Sought: the thickness of a film with (001) faces at which TiO2 (I4_1/amd) has a minimum direct gap of 2.163 eV, within 0.020 eV. Calculated with PBE in SIESTA 5.4.2. The structures used here were relaxed with PBEsol in advance. The available settings are limited to 4.8, 7.2, 9.6 and 12 Å.

The search starts at 7.2 Å, with a result of 1.910 eV. This is too low, and one run does not show which way to go. A second run at 12 Å gives 1.799 eV. The change was in the wrong direction. A run at 4.8 Å yields 2.176 eV. The result is within the tolerance, and the search stops.